Among 10 crystals of space group P4/mmm that contain oxygen, one with an elastic constant C44 of 112 GPa is sought, within 2 GPa. The elastic constant C44 comes from rigid-ion Morse runs in LAMMPS, one candidate after the other. Below is the volume per atom for each candidate, as found in earlier calculations.

```
candidate   volume per atom (Å³)
SrMgO2                    13.981
Ba3ZrSn2O9                14.306
Sr2ZrTiO6                 13.213
BaSr2Zr3O9                14.513
BaSrTi2O6                 12.449
Mg3ZnO4                    9.410
SrCaSn2O6                 13.203
Ba2SrZr3O9                14.644
Ba2TiSnO6                 13.415
Ba3Ti2SnO9                13.239
```

The choice is guided by earlier results for crystals of space group P4/mmm that contain oxygen: where the volume per atom is larger, the elastic constant C44 is mostly lower.

1. The first candidate is Ba3Ti2SnO9, with an elastic constant C44 of 118 GPa.
2. Too high. Next comes Ba2TiSnO6, with a larger volume per atom of 13.415 Å³. Result: 112 GPa.

That matches 112 GPa within the tolerance. The search stops after two runs.